To find the share of S replaced by Te at which PbS (rock salt) has a volume per atom of 24.474 Å³ (within 0.400 Å³), I ran LDA calculations in CP2K. Only 0, 25, 50, 75 and 100 % are available as settings for the runs.

A first calculation at 50 % returns 28.481 Å³.

That is too high, and one run does not show which way to go, so the second run is at 75 %. It gives 30.323 Å³.

The last step went the wrong way, so the next run is at 0 %, on the other side. It gives 24.456 Å³.

With this result inside the tolerance, the search is complete after three runs.